**Search among crystals that contain lithium for a given formation energy**

Using PBEsol in VASP, candidates from 13 crystals that contain lithium are calculated one after another until one has a formation energy of −0.554 eV/atom, within 0.040 eV/atom. The mean nearest-neighbour distance of each candidate, known from earlier calculations:

```
candidate   structure  mean nearest-neighbour distance (Å)
NaLiAg2Se2       P4mm                               2.7672
LiAu2F6          P321                               1.9963
Li2AlBS4          I-4                               2.0982
LiInCuAu        F-43m                               2.7012
Li2GaIr         F-43m                               2.5622
LiAgCO3            Cc                               1.5538
K3Li5S4         P-43m                               2.7183
Li2ScInO4       I-4m2                               2.1267
Li2AgCl3         Immm                               2.5425
LiTaTe2      P6_3/mmc                               2.8051
Li2HgSiTe4      I-42m                               2.6053
LiH2ClO          Cmcm                               1.4209
LiGaS2           Amm2                               2.3298
```

Earlier results show a pattern for crystals that contain lithium. Those with a larger mean nearest-neighbour distance mostly also have a higher formation energy, which guides the next pick.

1. For Li2AlBS4, the first candidate, the result is −1.042 eV/atom.
2. To bring the value up, Li2AgCl3 follows, whose mean nearest-neighbour distance of 2.5425 Å is larger. Result: −1.372 eV/atom.
3. Against the rule of thumb, Li2AgCl3 moved the result away from the target, so mean nearest-neighbour distance alone does not decide. The search continues. To bring the value up, LiTaTe2 follows, whose mean nearest-neighbour distance of 2.8051 Å is larger. Result: −0.573 eV/atom.

This is the crystal the search was for, and no further candidate is checked.